This search seeks the pressure at which the volume per atom of Cs2O (R-3m) equals 33.2 Å³ within 0.2 Å³, computed with PET-OMat-S in UPET 0.3.1. Calculations are available only at 0, 0.5, 1 and 1.5 GPa.

A first calculation at 0.5 GPa yields 34.7 Å³. The current value is too high, and pressure lowers the volume per atom. The search therefore moves to 1.5 GPa, with 32.1 Å³. A linear estimate from the last two runs points to about 1.08 GPa. We run the nearest setting, 1 GPa, and obtain 33.3 Å³. This is within tolerance of the target, and no further runs are needed.